Among 14 crystals of space group P4/mmm, we searched for one with a mean nearest-neighbour distance of 3.520 Å, within 0.030 Å, calculating the mean nearest-neighbour distance with AM05 in SIESTA 5.4.2 for one candidate at a time.

Each candidate is listed below together with its known mean atomic mass.

| candidate | mean atomic mass (u) |
|---|---|
| SrMgH4 | 19 |
| NaLiSc2Te4 | 79 |
| CaCuO2 | 34 |
| TiNb2Al | 65 |
| TaNbC2 | 74 |
| Al2TeS | 53 |
| CsKAu2 | 141 |
| CuRh | 83 |
| CaTi2PbO6 | 44 |
| Sr2TlAgO4 | 69 |
| Sc2CuAu | 88 |
| SrMnNO2 | 38 |
| Sr2ZrTiO6 | 41 |
| Na2Mg3P2S | 27 |

Among crystals of space group P4/mmm, a higher mean atomic mass had mostly gone with a larger mean nearest-neighbour distance in earlier results, and this was used to select the next candidate.

First, 2.904 Å was obtained for NaLiSc2Te4. Since the value fell short of the target, the next candidate was chosen with a higher mean atomic mass. The calculation for CsKAu2 (141 u) yielded 3.528 Å. This crystal was therefore identified as the one sought, and the search ended after two runs.